Reaching a set band gap in Al2O3 (R-3c) by changing the strain along [1-100] under uniaxial stress

Target: a band gap of 6.97 eV for Al2O3 (R-3c), with a tolerance of 0.02 eV. We vary the strain along [1-100] under uniaxial stress and calculate each case with r2SCAN in the unnamed plane-wave code. Only -1.5, 0, +1.5 and +3 % are possible settings for a run here.

The first calculation is at 0 %, and it gives 7.14 eV. That is too high. One run does not tell us which way to go, so we try -1.5 % next and get 7.21 eV. A straight line through the last two runs reaches the target at about +3.6 %. The nearest available setting is +3 %, and it gives 6.78 eV. From the last two runs, a straight line gives about +1.0 %. Closest available is +1.5 %, which gives 6.96 eV. That is within the tolerance, so the search stops here.